Maximum zone-centre phonon frequency without LO shift of SrNbO3 (cubic perovskite) as a function of strain along [110] under uniaxial stress

We look for the strain along [110] under uniaxial stress that gives SrNbO3 (cubic perovskite) a maximum zone-centre phonon frequency without LO shift of 622 cm⁻¹, to within 1 cm⁻¹. Each run is a PET-OMAD-S calculation in UPET 0.3.1. For this search, the available settings are -1.5, -1, -0.5 and 0 %. Values in between cannot be calculated.

The first run, at 0 %, gives 612 cm⁻¹. The first run used the setting at one end of the range. Its result was too low. Only settings on one side remain, so −0.5 % comes next. It gives 617 cm⁻¹. A straight line through the last two runs reaches the target near −1.00 %. The closest available setting is −1 %. It gives 622 cm⁻¹. That is close enough to 622 cm⁻¹. The search stops after three runs.